The pressure at which the minimum direct gap of Si3Ge5 (P3m1) reaches 0.412 eV, within 0.004 eV, is sought. It is determined by calculations with PBE in VASP. Only the settings 0, 0.5, 1, 1.5 and 2 GPa can be used for runs.

Starting at 2 GPa, the calculation yields 0.454 eV.

At the outermost setting used in the first run, the value came out too high, which leaves only the settings on one side. Of these, 1 GPa is taken next and gives 0.414 eV. Agreement with the target within the tolerance is reached, and the search is closed, two runs having been made.